Among 10 crystals that contain aluminium, which one has an effective electron mass close to 0.326 mₑ? We accept anything within 0.020 mₑ. Each run is a PBE calculation in FLEUR. The atoms were not relaxed in these runs. That step had been done before, with PBEsol.

We start from what earlier calculations give us. That is the band gap of every candidate, listed below.

```
candidate         structure  band gap (eV)
K2AlInTe4             I-42m          1.279
LaAlO3     cubic perovskite          3.551
Sc2AlInN4              Pmm2          1.275
ScAl2BiO6             P-3m1          1.988
Y2Al5InN8              R-3m          0.848
LuYAl2O6             P4/mmm          2.986
YAlIn2N4                 Pm          0.775
BaLaAlO4               I4mm          2.749
AlSb               wurtzite          1.021
Al2GaInO6             P-3m1          2.724
```

Among crystals that contain aluminium, earlier results link the two properties. A larger band gap mostly comes with a larger effective electron mass. That guides the next choice. First up is ScAl2BiO6, which gives 0.441 mₑ. Too high. We move to K2AlInTe4, whose band gap is smaller at 1.279 eV. That gives 0.313 mₑ. This is close enough to 0.326 mₑ. So this crystal is the one we wanted.